# Tuning the volume per atom of Li2AlNiO4 (C2/m) by biaxial strain in the (001) plane

Task: find the biaxial strain in the (001) plane at which the volume per atom of Li2AlNiO4 (C2/m) reaches 8.01 Å³, within 0.02 Å³. Calculations with PBEsol in Quantum ESPRESSO answer this. The available settings are limited to -1.5, -0.75, 0, +0.75 and +1.5 %. No other values can be run.

A first calculation at 0 % yields 8.16 Å³. Stretching a crystal usually gives it more volume. As the value is too high, −1.5 % is the next setting to try. It gives 8.00 Å³. That meets the target within the tolerance. The search stops here after two runs.